At what biaxial strain in the (001) plane does the maximum zone-centre phonon frequency without LO shift of GeSnO4 (P2_1/c) reach 738 cm⁻¹, within 3 cm⁻¹? We answer this with PBEsol calculations in the unnamed code. Calculations can only be run at the following settings: -1.6, -0.8, 0, +0.8 and +1.6 %.

We started at +1.6 %, which gives 671 cm⁻¹. Starting from an extreme setting gave a value below the target. That leaves only the settings on one side, and +0.8 % comes next, at 682 cm⁻¹. Since the last step did not go far enough, we went on to 0 %. It gives 699 cm⁻¹. Drawing a straight line through the last two results suggests about −1.84 %. The nearest setting we can use is −1.6 %, giving 737 cm⁻¹. Close enough to 738 cm⁻¹, so the search is complete.